Which biaxial strain in the (010) plane puts the band gap of Ba2ScTaO6 (Pmm2) at 1.200 eV, within 0.004 eV? Calculations with PBE in CP2K settle it. The crystal structures used here were relaxed with PBEsol first. Runs are only available at -3, -2, -1 and 0 %.

First run at 0 %, result 1.289 eV. The value from the first run, at the edge of the available settings, is too high. That leaves one direction only, and -1 % gives 1.199 eV. Close enough to 1.200 eV, so that ends the search after two runs. An interpolation between the runs puts exactly 1.200 eV at about -0.99 %.